This entry follows a search among 11 crystals that contain tungsten for a density of states near the Fermi level of 0.95 states/eV per atom, to within 0.02 states/eV per atom. Each candidate was calculated in turn with PBE in SIESTA.

Below, each candidate is listed with its mean nearest-neighbour distance as found in earlier calculations.

| candidate | mean nearest-neighbour distance (Å) |
|---|---|
| AgW (Cmmm) | 2.707 |
| RuWO4 (Cmmm) | 1.977 |
| Ag3W (I4/mmm) | 2.832 |
| Al3W (I4/mmm) | 2.720 |
| VWO4 (Cmmm) | 1.967 |
| Al3W2 (I4/mmm) | 2.670 |
| TiWMoC2 (R3m) | 2.125 |
| HfTiNbWN4 (P2/m) | 2.181 |
| WMoSi3Ge (Cm) | 2.625 |
| NiIrW2 (Pmm2) | 2.689 |
| HfWSe8 (P422) | 2.641 |

Among crystals that contain tungsten, a larger mean nearest-neighbour distance has mostly gone with a higher density of states near the Fermi level in earlier results, and the search uses this. Starting with AgW, the calculated density of states near the Fermi level is 0.71 states/eV per atom. Below the target, so the search turns to a larger mean nearest-neighbour distance. For Ag3W, with a mean nearest-neighbour distance of 2.832 Å, the result is 0.95 states/eV per atom. Ag3W meets the target with 0.95 states/eV per atom, after two runs.